Finding the biaxial strain in its plane that gives Ge2TeSe (single layer) the wanted band gap

The question was at which biaxial strain in its plane the band gap of Ge2TeSe (single layer) comes to 0.89 eV, within 0.02 eV. I answered it by calculations with r2SCAN+rVV10 in VASP. The calculations can only be carried out at 0, +1.5, +3 and +6 %, so the answer is limited to these settings.

The first run, at 0 %, gave 0.73 eV. +1.5 % was tried next, because the first run, made at the end of the range of settings, gave a value that was too low and left candidates on one side only. It gave 0.88 eV. As this is within the tolerance, no further runs were needed. The search took two runs in total.